Pressure needed for a target lattice parameter a in CdS (wurtzite)

At which pressure does CdS (wurtzite) have a lattice parameter a of 4.1383 Å, within 0.0040 Å? To be answered by PBE calculations in Quantum ESPRESSO. Runs are available only at 0, 1, 2, 3 and 4 GPa.

Run 1, at 0 GPa: 4.1965 Å.

The result is too high, and pressure usually shortens the lattice parameters. That points to 1 GPa, which was run next and gives 4.1714 Å.

Estimate by straight line: 2.3 GPa. Next run at 2 GPa: 4.1483 Å.

Right direction, not far enough. Next at 3 GPa: 4.1266 Å.

Result: no setting qualifies. Closest is 2 GPa with 4.1483 Å. The target of 4.1383 Å lies between the values for 2 GPa and 3 GPa, two neighbouring settings, and interpolating linearly between them places it at about 2.5 GPa.

Summary of all runs above, oldest first:

| pressure (GPa) | a (Å) |
|---|---|
| 0 | 4.1965 |
| 1 | 4.1714 |
| 2 | 4.1483 |
| 3 | 4.1266 |